For ZrSi2PbO8 (Pmmm), the pressure is sought at which the volume per atom comes to 10.36 Å³ within 0.02 Å³. The runs use PET-MAD-S 1.6 in UPET. Calculations are available only at the following settings: 0, 2.5, 5, 7.5 and 10 GPa.

The first run, at 2.5 GPa, gives 10.68 Å³. Because pressure lowers the volume per atom and the value so far is too high, 7.5 GPa is the setting to try next. It gives 10.46 Å³. A straight line through the last two runs reaches the target at about 9.8 GPa. The nearest available setting, 10 GPa, gives 10.36 Å³. This is within the tolerance, which ends the search after three runs.